A scan over the strain along [0001] under uniaxial stress to reach a wanted mean nearest-neighbour distance for Ta6AsP5 (P-62m)

We want to find the strain along [0001] under uniaxial stress that brings the mean nearest-neighbour distance of Ta6AsP5 (P-62m) to 2.532 Å, give or take 0.001 Å, using PBEsol in VASP. Runs can be done at 0, +1, +2 and +3 %, but not at any setting in between or beyond.

The first run, at 0 %, gives 2.514 Å. The value we have is too low, and we know that stretching a crystal usually moves its atoms apart. That points us to +1 %. This run gives 2.519 Å.

A straight line through the last two runs reaches the target at about +3.6 %. The nearest available setting is +3 %, which gives 2.532 Å. That falls close enough to 2.532 Å, and the search is done.

For reference, here are all the runs in the order they were carried out.

```
strain (%)  mean nearest-neighbour distance (Å)
0                                         2.514
1                                         2.519
3                                         2.532
```